The question is at which biaxial strain in the (001) plane the density of NaCrP2S7 (C2) comes to 2.116 g/cm³ to within 0.004 g/cm³. It is answered by calculations with PET-OMat-S in UPET 0.3.1. Only the settings -1.2, 0, +1.2 and +2.4 % are available for the calculations.

At 0 % the first result is 2.138 g/cm³. At this stage the result is too high, and stretching a crystal usually lowers its density. Setting +2.4 % is therefore run next. It gives 2.084 g/cm³.

Drawing a straight line through the two latest results puts the target near +1.0 %, so the next run is at +1.2 %. It gives 2.116 g/cm³. That lies within the tolerance, and no further runs are needed.